Calculations with PET-OMat-S in UPET determine the pressure that brings the minimum optical phonon frequency of LaYO3 (P3m1) to 124.1 cm⁻¹ within 0.9 cm⁻¹. The available settings are limited to 0, 2.5, 5, 7.5 and 10 GPa.

At 0 GPa: 111.4 cm⁻¹. 5 GPa is tried next, as the first run, made at the outermost setting, came out too low and left settings on one side only. Result: 119.4 cm⁻¹. A straight line through the last two runs reaches the target at about 7.9 GPa. The nearest available setting, 7.5 GPa, gives 123.8 cm⁻¹. This meets the target: 123.8 cm⁻¹ at 7.5 GPa, reached in three runs.

All runs, in the order made:

| pressure (GPa) | min. optical phonon at Γ (cm⁻¹) |
|---|---|
| 0 | 111.4 |
| 5 | 119.4 |
| 7.5 | 123.8 |